The aim was to find the share of Te replaced by Se at which the volume per atom of Bi2Te2S (R-3m) reached 30.7 Å³, within 0.2 Å³. Calculations with HSE06+D3 in VASP 6.6.1 were used. Runs were possible only at 0, 25, 50, 75 and 100 %.

The first run, at 0 %, gave 31.5 Å³. Since the opening run sat at the edge of the available settings and came out too high, only one direction was left to search. 25 % followed and returned 30.7 Å³. The result fell inside the tolerance, so no further runs were made. The search took two runs.